## Finding the biaxial strain in the (001) plane that gives MnFe2Ni6Pd3 (Pmm2) a wanted volume per atom

We want the volume per atom of MnFe2Ni6Pd3 (Pmm2) to be 12.130 Å³, within 0.010 Å³, and vary the biaxial strain in the (001) plane to get there. The calculations use PBEsol in the unnamed code. The calculations are limited to 0, +0.8, +1.6 and +2.4 %, and no other settings are possible.

The first run, at 0 %, gives 11.894 Å³. Current value: too low. Because stretching a crystal usually gives it more volume, the search moves toward +1.6 %. Result: 12.054 Å³. The linear estimate from the last two runs is about +2.36 %. The nearest setting that can be used is +2.4 %. It gives 12.129 Å³. Since this lies within the tolerance, the setting is accepted and the search ends.